Pressure required for a given volume per atom of GdCoAgB2 (I-4m2)

For GdCoAgB2 (I-4m2), the pressure is sought at which the volume per atom equals 11.731 Å³ within 0.050 Å³. All runs use PBEsol in VASP. Calculations are available only at the following settings: 0, 4, 8, 12 and 16 GPa.

A first calculation at 0 GPa returns 12.524 Å³.

At this point the value is too high. From physics, pressure lowers the volume per atom, so 8 GPa comes next, with a result of 11.982 Å³.

The last two runs, joined by a straight line, point to roughly 11.7 GPa. 12 GPa is the closest setting available and yields 11.753 Å³.

The search is complete after three runs, since the result lies within the tolerance.

The runs described above are listed below in the order in which they were made.

```
pressure (GPa)  volume per atom (Å³)
0                             12.524
8                             11.982
12                            11.753
```